Pressure required for a target lattice parameter a in LaAs (rock salt)

LaAs (rock salt): the pressure is sought at which the lattice parameter a equals 6.1167 Å within 0.0050 Å. Runs use PBEsol in SIESTA. Runs are available only at 0, 1, 2, 3 and 4 GPa.

The first run, at 1 GPa, gives 6.0937 Å.

Pressure usually shortens the lattice parameters. With the value too low, the next run uses 0 GPa and gives 6.1196 Å. The target is 6.1167 Å, and this result is within tolerance. The search ends after two runs.